## Adjusting biaxial strain in the (001) plane to reach a target minimum direct gap in As4P3Cl3 (Pc)

The aim is to find the biaxial strain in the (001) plane at which the minimum direct gap of As4P3Cl3 (Pc) reaches 1.222 eV, within 0.004 eV, using HSE06@PBE calculations in GPAW 26.7.0. Before these calculations, all structures were relaxed with PBE+D3(BJ). At present, the calculations can be carried out at 0, +0.75, +1.5 and +2.25 % only.

A first run at +0.75 % comes out at 1.251 eV.

Next comes +1.5 %, because the value is too high and one run alone does not tell which way to go. This gives 1.222 eV.

This lies within the tolerance, so the search ends here.